We look for the biaxial strain in the (10-10) plane that brings the in-plane stress of Ga2InCuO4 (P-6m2) to -5.7 GPa, allowing a tolerance of 0.5 GPa. The calculations use MACE-MPA-0+D3(BJ) in MACE. Calculations are available only at -1.6, -0.8, +0.8 and +1.6 %, so the answer has to be one of these settings.

Starting at +0.8 %, we find 2.3 GPa. Because more stretching needs more tensile stress and the current value is too high, the search moves to -1.6 %. The result there is -5.5 GPa. Since this is within the tolerance of the target value, the search is complete after two runs.